Question: at what biaxial strain in the (100) plane does the density of LiFePO4 (Pnma) reach 3.448 g/cm³, within 0.005 g/cm³? I answered this with PET-OMat-S calculations in UPET. Only -0.8, 0, +0.8 and +1.6 % can be run, and nothing in between.

First run, at 0 %: 3.475 g/cm³. The value so far is too high. Since stretching a crystal usually lowers its density, the next setting to try is +1.6 %, which gives 3.414 g/cm³.

Fitting a line through the last two results puts the target near +0.71 %. I ran the nearest setting, +0.8 %: 3.445 g/cm³. That is close enough to 3.448 g/cm³ to be within the tolerance, so no further runs are needed.